A search over biaxial strain in the (0001) plane for a target minimum direct gap in MoSeS (P-6m2)

The question is at which biaxial strain in the (0001) plane the minimum direct gap of MoSeS (P-6m2) reaches 1.526 eV, within 0.010 eV. We answer it with PBE+D3(BJ) calculations in VASP. The runs can only be carried out at the following settings: -0.75, 0, +0.75 and +1.5 %.

We begin with 0 %, which yields 1.437 eV. This is too low, and one point alone does not tell us which way to move. The second run, at +0.75 %, gives 1.353 eV. The last two runs, joined by a straight line, point to roughly −0.79 %. At −0.75 %, the nearest setting available, the result is 1.526 eV. Since this value is within the tolerance, we stop here, after three runs.